Finding the strain along [001] under uniaxial stress that gives TaNb2C3 (Immm) a target volume per atom

This search asks at which strain along [001] under uniaxial stress the volume per atom of TaNb2C3 (Immm) reaches 11.332 Å³, within 0.006 Å³. PET-OMat-S calculations in UPET answer it. For this question, the data set offers runs at -2.25, -1.5, -0.75 and 0 % and nowhere else.

At 0 %, the first calculation yields 11.368 Å³. So far the result is too high. Because stretching a crystal usually gives it more volume, the next run uses -0.75 % and obtains 11.331 Å³. The target, 11.332 Å³, is reached within the tolerance, and the search stops.